At which biaxial strain in the (010) plane does the volume per atom of I2O5 (P2_1/c) reach 15.42 Å³, within 0.06 Å³? Calculations with r2SCAN in the unnamed plane-wave code answer this. For this question the available settings are -3, -1.5, 0, +1.5 and +3 %. No other values can be computed.

A first run is made at +1.5 %. It gives 16.03 Å³. Here the value is too high, and stretching a crystal usually gives it more volume. This points to −1.5 % as the next setting, which yields 15.41 Å³. The target, 15.42 Å³, is reached within the tolerance, so the search ends. Interpolated between the runs, the setting that gives exactly 15.42 Å³ is close to −1.45 %.